Screening crystals that contain scandium for a chosen Debye temperature

Using PET-OMat-S in UPET, we calculate the Debye temperature of 10 crystals that contain scandium one at a time until we find one that reaches 767.2 K within 20.0 K.

The mean atomic mass of each candidate is known beforehand and is listed below.

| candidate | mean atomic mass (u) |
|---|---|
| Sc4MnZnSe8 (F-43m) | 66.57 |
| ScNbC2 (R-3m) | 40.47 |
| ScInN2 (Pmmn) | 46.95 |
| Sc4GaN5 (I4/m) | 31.96 |
| YSc2InN4 (P1) | 43.71 |
| Sc3AlInN5 (R3m) | 34.67 |
| ScTaO4 (I4_1md) | 48.32 |
| Y2ScGaN4 (P-42m) | 43.56 |
| Li2Sc2Sn (P4/mbm) | 44.50 |
| Sc4FeCo3Rh4 (P2/m) | 68.68 |

Within crystals that contain scandium, earlier results show that a lower Debye temperature is mostly found together with a higher mean atomic mass, and we let this guide the choice. Our first choice is Sc3AlInN5, for which we obtain 696.6 K. To raise the result, a candidate with a lower mean atomic mass is selected: Sc4GaN5 (31.96 u), giving 762.2 K. With this result inside the tolerance, we have found the crystal we were looking for.